At which share of Si replaced by Ge does the volume per atom of Mg2Si (antifluorite) come to 21.82 Å³, within 0.02 Å³? I answered this with PET-OMat-S calculations in UPET. The available settings are 0, 25, 50, 75 and 100 %. No runs are possible between or beyond these values.

The first run, at 25 %, gave 21.60 Å³. The result lies below the target, but one run says nothing about the direction, so I added a run at 0 %. That gave 21.50 Å³. A linear estimate from the last two runs points to about 80 %. I used 75 %, the closest available setting, and it gave 21.82 Å³. Since this lies within the tolerance, no further runs were needed. The search took three runs in total.